Looking among crystals that contain indium for one with the wanted elastic constant C44

The question here is which of 13 crystals that contain indium has an elastic constant C44 of 40.2 GPa, within 3.0 GPa. The elastic constant C44 is calculated with PET-OMat-S in UPET, one candidate at a time. For reference, these are the formation energies of the candidates, known from earlier calculations:

| candidate | structure | formation energy (eV/atom) |
|---|---|---|
| ScInN2 | P4/mmm | -0.794 |
| Li4In2CoPd | R3m | -0.268 |
| LiCe2ZnIn2 | P-6m2 | -0.304 |
| In2Pt | antifluorite | -0.495 |
| InAuSn | half-Heusler | -0.189 |
| InNi2BiSb2 | R3m | -0.076 |
| Mn3Ga2InNi6 | P-3m1 | -0.232 |
| Al2InAsN2 | I-4m2 | -0.402 |
| Y2Sc2InN5 | R3m | -1.411 |
| Ga4InAs5 | R3m | -0.294 |
| GaInN2 | P-4m2 | -0.193 |
| Al2In4Sb3As3 | P3m1 | -0.183 |
| AlGa2In2As5 | I-4m2 | -0.307 |

Earlier results for crystals that contain indium show that those with a higher formation energy mostly have a lower elastic constant C44, so I used that to guide the choice.

1. Starting with Al2In4Sb3As3, the result was 21.2 GPa.
2. That is too low, so the next candidate has a lower formation energy: Al2InAsN2, with -0.402 eV/atom. It gave 71.7 GPa.
3. A straight line through the last two results puts the target at a formation energy of about -0.265 eV/atom. Of the candidates left, Li4In2CoPd comes nearest, at -0.268 eV/atom, and it gave 19.5 GPa.
4. From the two latest results, a straight line suggests a formation energy of roughly -0.321 eV/atom. Among the remaining candidates, AlGa2In2As5 is closest with -0.307 eV/atom. Its result was 40.5 GPa.

Since that is close enough to 40.2 GPa, this crystal is the one the search was meant to find, and the search ends after four runs.